### Picking out a crystal of wanted minimum direct gap from crystals of three elements

Using Quantum ESPRESSO 7.5 with PBEsol+U, we calculate the minimum direct gap of 11 crystals of three elements one at a time, until one reaches 1.818 eV within 0.200 eV.

From earlier calculations, the mean nearest-neighbour distance of every candidate is already known:

| candidate | mean nearest-neighbour distance (Å) |
|---|---|
| FeRuSe4 (P2/m) | 2.40 |
| InCuO2 (P6_3/mmc) | 1.93 |
| MgZn3O4 (Pmm2) | 1.97 |
| TiSiO4 (F-43m) | 1.65 |
| MgZn3Se4 (P-4m2) | 2.46 |
| TiZnF6 (R-3) | 1.89 |
| LiScO2 (R-3m) | 1.85 |
| Zr3SiO8 (P-43m) | 1.90 |
| InCuSe2 (P6_3/mmc) | 2.37 |
| ZnHgS2 (P3m1) | 2.38 |
| ScAuO2 (R-3m) | 2.05 |

For crystals of three elements, earlier results mostly pair a larger mean nearest-neighbour distance with a smaller minimum direct gap. Candidates are picked with this in mind.

We start with TiSiO4, which gives 4.477 eV. Above target, so we choose a larger mean nearest-neighbour distance. ScAuO2 (2.05 Å) gives 1.829 eV. With this result, the crystal that was looked for is found after two runs.